We want to find, among 11 crystals of space group Imma, one with a longitudinal speed of sound of 5.59 km/s (within 0.10 km/s). Each candidate is calculated in turn using PET-OMat-S in UPET. Here is the mean atomic mass of every candidate, which is already available.

| candidate | mean atomic mass (u) |
|---|---|
| HfVW | 137.76 |
| AlCoCu | 49.82 |
| TiSnSe4 | 80.41 |
| TiCrN2 | 31.97 |
| Zr2SiN4 | 38.08 |
| NbCrN2 | 43.23 |
| ZnGeH6 | 18.01 |
| CeFeRu | 99.01 |
| SrPdPt | 129.71 |
| MnFeAgO4 | 40.38 |
| TiFePd | 70.04 |

For crystals of space group Imma, earlier results show that those with a higher mean atomic mass mostly have a lower longitudinal speed of sound. That helps decide which candidate to try next.

The first candidate, Zr2SiN4, gives 7.45 km/s.

Since the result is too high, I moved to a crystal with a higher mean atomic mass, namely TiFePd (70.04 u), which gives 5.43 km/s.

Too low, so the next choice is AlCoCu, whose mean atomic mass is lower at 49.82 u. The result is 5.65 km/s.

That is within tolerance, so this crystal is the answer to the search.